Calculations with r2SCAN+D3(BJ) in the unnamed plane-wave code are used to find the number of layers that brings the band gap of WMoSe3S (Pmn2_1) to 0.617 eV, within 0.050 eV. Calculations can be done at 1, 2, 3 and 4 layers and at no other setting.

The search begins at 2 layers, with a result of 1.172 eV. With the value too high and the direction unknown after one run, the next run is at 3 layers. It yields 0.865 eV. The last change went the right way without reaching the target. Continuing to 4 layers gives 0.582 eV. This is within the tolerance, and the search ends.